### Finding the pressure that gives Ba2ZrTiSe6 (Pmm2) a chosen volume per atom

Using PET-OMat-S in UPET, we look for the pressure that brings the volume per atom of Ba2ZrTiSe6 (Pmm2) to 27.3 Å³, within 0.1 Å³. Keep in mind that the settings are fixed in advance. Only 0, 1.5, 3 and 6 GPa can be used.

As a starting point, we take 0 GPa. The result is 28.1 Å³. We know that pressure lowers the volume per atom. With the current value too high, this points to 3 GPa as the next setting, which gives 26.7 Å³. A linear estimate from the last two runs puts the target near 1.7 GPa. The nearest setting we can use is 1.5 GPa. It gives 27.4 Å³. This is within the tolerance, so the search ends after three runs.